At which biaxial strain in the (001) plane does the volume per atom of Na2Mg3P2S (P4/mmm) reach 18.30 Å³, within 0.04 Å³? Calculations with PBEsol in VASP are used to answer this question. Calculations are available only at the following settings: -2.4, -1.6, -0.8 and 0 %.

At 0 %, the starting point, the calculation returns 18.75 Å³. It is well established that stretching a crystal usually gives it more volume. As the current result was too high, the setting -1.6 % was the sensible next choice, and it returned 18.28 Å³. With this result inside the tolerance, the search is complete after two runs.